Target: a band gap of 6.04 eV, within 0.20 eV, among 16 crystals of three elements. Each candidate is calculated in turn with PBE+D3(BJ) in SIESTA. Earlier calculations give the formation energy of each candidate, listed below.

| candidate | structure | formation energy (eV/atom) |
|---|---|---|
| Li2SnF6 | P-31m | -2.9705 |
| In5As4P | R3m | -0.1787 |
| In2NCl | R3m | -0.2809 |
| SiPbC2 | P3m1 | 0.9099 |
| Cd4SO3 | P-43m | -0.9322 |
| GeSiC2 | P3m1 | 0.0965 |
| Rb3BrCl2 | P-6m2 | -2.1785 |
| ZnIn2Se4 | Ama2 | -0.5579 |
| AlAgS2 | R3m | -0.8221 |
| Ga4TeSe3 | Cm | -0.5062 |
| LiLaF4 | P-6m2 | -3.7766 |
| Ca2BeF6 | Immm | -3.4759 |
| MgCdO2 | R-3m | -2.0985 |
| Al2AsP | R3m | -0.5031 |
| Sn3Se2S4 | Cm | -0.4923 |
| Bi4Sb2Te9 | C2/m | -0.2040 |

Earlier results for crystals of three elements show that those with a higher formation energy mostly have a smaller band gap, which guides the choice.

The band gap of Ga4TeSe3, the first candidate, comes out as 0.53 eV.

The result is too low. Next is Ca2BeF6, whose formation energy is lower (-3.4759 eV/atom), giving 6.10 eV.

With the target of 6.04 eV met within tolerance, this crystal ends the search. In total, two runs were made.